Which of 16 crystals that contain arsenic had a density of 6.81 g/cm³, within 0.10 g/cm³? To find out, we calculated the density of one candidate at a time, using PET-OMAD-S+D3(BJ) in UPET.

To guide the search, we used the mean atomic mass, which was already known for all candidates. The table below gives it.

```json
[
  {"candidate": "Al2GaAs3", "structure": "Imm2", "mean atomic mass (u)": 58.1},
  {"candidate": "B3SbAs2", "structure": "P3m1", "mean atomic mass (u)": 50.7},
  {"candidate": "GaIn2Sb2As", "structure": "Imm2", "mean atomic mass (u)": 103.0},
  {"candidate": "Ga4In4AsP7", "structure": "Pm", "mean atomic mass (u)": 64.4},
  {"candidate": "CdSiAs2", "structure": "I-42d", "mean atomic mass (u)": 72.6},
  {"candidate": "Mg3BiAs2P", "structure": "P-6m2", "mean atomic mass (u)": 66.1},
  {"candidate": "AlGa3In2As6", "structure": "P31m", "mean atomic mass (u)": 76.3},
  {"candidate": "NaLi2As", "structure": "Heusler", "mean atomic mass (u)": 27.9},
  {"candidate": "Al2AsP", "structure": "P3m1", "mean atomic mass (u)": 40.0},
  {"candidate": "SbAsTe2Se", "structure": "P2_1/m", "mean atomic mass (u)": 106.2},
  {"candidate": "AlGa2As3", "structure": "Imm2", "mean atomic mass (u)": 65.2},
  {"candidate": "Al2Ga3As2P3", "structure": "R3m", "mean atomic mass (u)": 50.6},
  {"candidate": "AlGa2As3", "structure": "P3m1", "mean atomic mass (u)": 65.2},
  {"candidate": "In6SbAs4P", "structure": "Pm", "mean atomic mass (u)": 95.1},
  {"candidate": "Al4GaAs5", "structure": "Cm", "mean atomic mass (u)": 55.2},
  {"candidate": "Al2In4B2Sb3As5", "structure": "Pm", "mean atomic mass (u)": 79.7}
]
```

Among crystals that contain arsenic, a higher mean atomic mass had mostly gone together with a higher density in earlier results. This pattern helped us decide which candidate to try. The first candidate was Ga4In4AsP7, and its density came out as 4.79 g/cm³. We were below the target. Following the rule of thumb, we tried SbAsTe2Se, whose mean atomic mass of 106.2 u is higher. The result was 6.78 g/cm³. That was close enough, and we had found the crystal we were after.